# Finding a crystal with a chosen maximum zone-centre phonon frequency without LO shift among crystals that contain niobium

Which of 12 crystals that contain niobium has a maximum zone-centre phonon frequency without LO shift of 813 cm⁻¹, within 20 cm⁻¹? To answer this, the maximum zone-centre phonon frequency without LO shift is calculated for one candidate at a time with PBEsol in VASP.

Values of the mean nearest-neighbour distance for all candidates, obtained in earlier calculations, are collected in the table below.

| candidate | structure | mean nearest-neighbour distance (Å) |
|---|---|---|
| TaNbAs4 | Cm | 2.597 |
| NbVC | P3m1 | 2.076 |
| SrNbO3 | cubic perovskite | 2.176 |
| Ba2ScNbO6 | Amm2 | 2.136 |
| NbAlO4 | P2_12_12 | 1.917 |
| NbAlRhRu | P4mm | 2.603 |
| TiNbSi2 | R-3m | 2.522 |
| NbAlF8 | Amm2 | 1.765 |
| NbMo | Cmme | 2.710 |
| NbAu3Se4 | P-43m | 2.528 |
| K2SrNb2O7 | I4/mmm | 2.139 |
| TiNbCu2 | Pmmm | 2.653 |

In earlier results for crystals that contain niobium, a lower maximum zone-centre phonon frequency without LO shift was mostly found where the mean nearest-neighbour distance was larger. This relation, limited to crystals that contain niobium, is used to select candidates.

The first candidate is NbMo, with a maximum zone-centre phonon frequency without LO shift of 253 cm⁻¹. The result is below the target, which points to a crystal with a smaller mean nearest-neighbour distance. NbAlO4, whose mean nearest-neighbour distance is 1.917 Å, gives 821 cm⁻¹. The search therefore ends here, after two runs, with this crystal as the answer.